Searching palladium-doped crystals for a target change in volume per atom

Target: change in volume per atom of -0.6 % ± 0.1 % among 10 palladium-doped crystals. Candidates are calculated one by one with PBEsol in Quantum ESPRESSO. Each candidate's distance to the site's neighbours is already known from earlier calculations, as listed below.

```
candidate  crystal structure                      defect  mean distance to neighbours (Å)
Ni4As3Se5                 R3  Pd-doped, cell of 24 atoms                            2.506
CdTe             zinc blende  Pd-doped, cell of 32 atoms                            2.626
GaInPt          half-Heusler  Pd-doped, cell of 24 atoms                            2.661
AlNi               CsCl type  Pd-doped, cell of 32 atoms                            2.578
Ti2GaCuO6                 R3  Pd-doped, cell of 40 atoms                            2.180
Fe7Co                  Im-3m  Pd-doped, cell of 32 atoms                            2.508
Ag5Au                  P-3m1  Pd-doped, cell of 24 atoms                            2.853
HfTiO4                P2_1/m  Pd-doped, cell of 24 atoms                            1.958
Al2RhRu               P4/mmm  Pd-doped, cell of 32 atoms                            2.609
LiVO2                 P4/mmm  Pd-doped, cell of 32 atoms                            2.155
```

Among palladium-doped crystals, a larger distance to the site's neighbours has mostly gone with a smaller change in volume per atom in earlier results. The search uses this to pick candidates.

First candidate: Pd-doped Al2RhRu, change in volume per atom 0.3 %. Above target. Next is Pd-doped Ag5Au, with a larger distance to the site's neighbours of 2.853 Å: -0.6 %. This crystal is the one that was looked for, and the search ends.